To find the strain along [100] under uniaxial stress at which Zn2Al3InO8 (Cm) has a band gap of 2.140 eV (within 0.006 eV), I did a series of PBE runs with VASP 6.6.1. The calculations can only be run at -1, 0, +1 and +2 %.

To begin with I did a run at 0 % and got 2.098 eV.

Since the result is below the target and one run says nothing about the direction, I ran a second calculation at +1 %, which came to 2.057 eV.

Drawing a straight line through the last two results gives about -1.0 % for the target. The closest setting I could use was -1 %, and there the result was 2.136 eV.

That falls within the tolerance, so no further runs were needed.